Crystals of two elements: locating a crystal with a chosen density

This search covers 15 crystals of two elements. We seek a density of 7.60 g/cm³ within 0.20 g/cm³. Each candidate is calculated in turn with PBEsol+D3(BJ) in the unnamed plane-wave code.

Below, each candidate appears with its known mean atomic mass.

<table>
<tr><th>candidate</th><th>mean atomic mass (u)</th></tr>
<tr><td>ZnSe (zinc blende)</td><td>72</td></tr>
<tr><td>TiCo (CsCl type)</td><td>53</td></tr>
<tr><td>SiC (zinc blende)</td><td>20</td></tr>
<tr><td>LiF (rock salt)</td><td>13</td></tr>
<tr><td>In2Sb (P6_3/mmc)</td><td>117</td></tr>
<tr><td>AlAs (zinc blende)</td><td>51</td></tr>
<tr><td>Ga3Se (P4mm)</td><td>72</td></tr>
<tr><td>LaSb (rock salt)</td><td>130</td></tr>
<tr><td>Ta2C (CdI2 type)</td><td>125</td></tr>
<tr><td>In3As (Cu3Au type)</td><td>105</td></tr>
<tr><td>ScAs (rock salt)</td><td>60</td></tr>
<tr><td>LaBi (rock salt)</td><td>174</td></tr>
<tr><td>SnO2 (R-3m)</td><td>50</td></tr>
<tr><td>SnTe (zinc blende)</td><td>123</td></tr>
<tr><td>Mn3Si (Fm-3m)</td><td>48</td></tr>
</table>

Among crystals of two elements, those with a higher mean atomic mass mostly have a higher density, according to earlier results. The search uses this trend.

The search begins with Ga3Se, which gives 6.34 g/cm³.

Since the value is too low, we try In3As. Its mean atomic mass of 105 u is higher. The result is 7.63 g/cm³.

This crystal is the one sought, and the search stops.